I looked for a crystal with a density of states near the Fermi level of 0.92 states/eV per atom, within 0.03 states/eV per atom, among 10 crystals of space group P-6m2 that contain oxygen, working through them one at a time with PBEsol in GPAW.

From earlier calculations, the mean nearest-neighbour distance of each candidate is already known, as the table below shows.

| candidate | mean nearest-neighbour distance (Å) |
|---|---|
| Sc2CoSnO6 | 2.013 |
| Zr2PbO3 | 2.324 |
| Ti2S2O | 2.226 |
| TaInO2 | 2.175 |
| BaSrCo2O6 | 2.046 |
| MgCuO2 | 2.011 |
| Ti2Te2O | 2.430 |
| Nb4P2O | 2.254 |
| MnZnO2 | 2.060 |
| Ti2Se2O | 2.303 |

The choice was guided by earlier results for crystals of space group P-6m2 that contain oxygen, where those with a larger mean nearest-neighbour distance mostly also have a higher density of states near the Fermi level. The first candidate was Zr2PbO3, with a density of states near the Fermi level of 0.55 states/eV per atom. This was too low, which called for a larger mean nearest-neighbour distance. I chose Ti2Te2O at 2.430 Å, and the result was 0.94 states/eV per atom. That makes this crystal the one being looked for, and the search stops here.